For WMo3Te8 (Imm2), the density depends on the biaxial strain in the (001) plane. The aim is to find the setting that gives 8.49 g/cm³ within a tolerance of 0.03 g/cm³, and rev-vdW-DF2 calculations in VASP 6.6.1 are used for this. Calculations can be carried out at the following settings only: -3.6, -2.4, -1.2 and 0 %.

A starting value of 8.14 g/cm³ is obtained at 0 %. It is known that stretching a crystal usually lowers its density. With the current value too low, the setting is therefore moved to -2.4 %, and 8.47 g/cm³ is obtained. The result agrees with the target within the tolerance, so the search is stopped after two runs.